The search covers 9 crystals that contain silver. For each candidate, the unnamed code calculates the Debye temperature with r2SCAN. The target is 311.5 K, with a tolerance of 9.0 K. Earlier calculations give the volume per atom for every candidate. They are listed below.

| candidate | volume per atom (Å³) |
|---|---|
| Al2CuAg (P3m1) | 15.1 |
| GaAg2BTe4 (I-4) | 27.5 |
| TaAgO3 (Fd-3m) | 14.1 |
| Ag4Br3Cl (P-43m) | 29.5 |
| CuAgIrRu (P4mm) | 14.2 |
| In2AgBiSe2 (I-4m2) | 31.4 |
| TaAgPt3 (Cm) | 15.9 |
| ZnAg2SnS4 (I-42m) | 22.9 |
| BaZrAg2Te4 (Cmm2) | 35.2 |

Among crystals that contain silver, a larger volume per atom mostly goes with a lower Debye temperature. The search uses this to choose the next candidate. Candidate one is ZnAg2SnS4. It yields 228.9 K. The result lies below the target. The search moves to a smaller volume per atom. The next candidate is Al2CuAg, with 15.1 Å³. It yields 314.0 K. The sought crystal has been found. No further candidates are checked.